The task here is to find, among 10 crystals of four elements, a crystal whose effective electron mass is 0.65 mₑ within 0.02 mₑ. Each candidate is calculated in turn with PBE in VASP.

Earlier calculations provide the band gap of every candidate. These values are collected in the following table.

<table>
<tr><th>candidate</th><th>structure</th><th>band gap (eV)</th></tr>
<tr><td>BaSrMg4Bi4</td><td>P-3m1</td><td>0.401</td></tr>
<tr><td>NaPSeS</td><td>R3m</td><td>0.636</td></tr>
<tr><td>Sc3GaInN5</td><td>R3m</td><td>1.126</td></tr>
<tr><td>TaPb2BiO6</td><td>R-3</td><td>1.954</td></tr>
<tr><td>ZnAg2SiSe4</td><td>P1</td><td>0.495</td></tr>
<tr><td>Al8In2Sb5P5</td><td>Cm</td><td>0.529</td></tr>
<tr><td>K2Cd2I3Cl3</td><td>P-4m2</td><td>1.080</td></tr>
<tr><td>Zr6SiGeO16</td><td>C2</td><td>4.003</td></tr>
<tr><td>MgZn3Cd2O6</td><td>R3</td><td>0.670</td></tr>
<tr><td>MgZn2CdSe4</td><td>P-42m</td><td>1.230</td></tr>
</table>

For crystals of four elements, earlier results indicate that the effective electron mass is mostly larger where the band gap is larger. The choice of candidates follows this trend.

For Sc3GaInN5, the first candidate, the calculation yields 0.54 mₑ.

To raise the value, the next candidate is MgZn2CdSe4, with a larger band gap, namely 1.230 eV. Its result is 0.11 mₑ.

With MgZn2CdSe4 the value moves away from the target, which shows that the band gap is not the only factor. We carry on with the search. We are below the target, so a crystal with a larger band gap comes next. For TaPb2BiO6, with 1.954 eV, the value is 0.64 mₑ.

With this value inside the tolerance, the search is complete after three runs, and this crystal is the one sought.